At what strain along [111] under uniaxial stress does the minimum direct gap of Si (diamond) come to 3.651 eV, to within 0.020 eV? I looked for it with PBE0, run in PySCF. I took structures that had already been relaxed with PBEsol. The settings available to me are -3, -2, -1 and 0 %, and nothing in between.

The first run, at 0 %, gives 4.022 eV. Since the first run already used a setting at the end of the range, there was nowhere to go but back. Its value had been too high. I moved to -1 %. That run gives 3.900 eV.

A linear estimate through the last two runs points to about -3.0 %. -3 % is the nearest setting available, and it gives 3.649 eV. That is within the tolerance, so the search stops here.